**Which of the crystals that contain gallium has the required formation energy**

In this exercise, the formation energy of 10 crystals that contain gallium is calculated candidate by candidate with PBEsol in VASP, until one is found at −1.651 eV/atom within 0.070 eV/atom. We begin from the values of volume per atom found in earlier calculations, which are given for each candidate in the table.

```
candidate	structure	volume per atom (Å³)
GaCu2Si2B	P-6m2	13.6
Ga3SbAs2	C222	24.6
Ga2Se3	R-3c	21.3
Ga4InAs5	I-4m2	23.7
GaIn3Sb2As2	Pmm2	29.8
LiLu4GaS8	F-43m	22.0
YGaIn2O6	R3	12.2
SrGa2CdPd	P4/nmm	21.2
Ga2TeS	Ima2	23.4
Y2Sc3GaN6	P3m1	11.9
```

Earlier results for crystals that contain gallium show that those with a larger volume per atom mostly have a higher formation energy as well. This guides the choice of the next candidate.

The search starts at GaCu2Si2B, whose calculated formation energy is 0.612 eV/atom. The result exceeds the target. We therefore turn to Y2Sc3GaN6, whose volume per atom is smaller at 11.9 Å³, and obtain −1.640 eV/atom. The result matches the target of −1.651 eV/atom within the tolerance, so this is the crystal we were looking for.